Matching a set longitudinal speed of sound within crystals that contain bismuth

The task is to find, among 15 crystals that contain bismuth, the one with a longitudinal speed of sound of 2.73 km/s within 0.10 km/s. Calculations with PBEsol in the unnamed plane-wave code treat the candidates one by one.

Earlier calculations provide the mean nearest-neighbour distance of every candidate. The table shows these values.

| candidate | mean nearest-neighbour distance (Å) |
|---|---|
| BiVO4 (P4/nbm) | 1.8507 |
| MgZnBi4O12 (Pm) | 2.0850 |
| RbBiTe2 (P6_3/mmc) | 3.2610 |
| Y3ScPt4Bi4 (P-43m) | 2.8357 |
| Ca6BiSbN2 (Fm-3m) | 2.6115 |
| AlGaBi2 (R3m) | 2.7436 |
| NbBiO4 (P2/c) | 1.9942 |
| Ba2SrCaAg4Bi4 (C2/m) | 3.0251 |
| YPtBi (half-Heusler) | 2.8793 |
| Li4TaNbVBiO12 (R3) | 1.9082 |
| BiSb7 (R3m) | 2.9307 |
| Bi2SeS2 (Pnma) | 2.6995 |
| YSc3Pt4Bi4 (P-43m) | 2.7973 |
| YBi3Se2O4 (Amm2) | 2.4527 |
| YNiBi (half-Heusler) | 2.7673 |

The search relies on a trend from earlier results for crystals that contain bismuth: where the mean nearest-neighbour distance is larger, the longitudinal speed of sound is mostly lower.

The first result, for Ba2SrCaAg4Bi4, is 3.07 km/s. Too high. A candidate with a larger mean nearest-neighbour distance follows, namely RbBiTe2 at 3.2610 Å, and yields 2.78 km/s. With this match, the search concludes after two runs.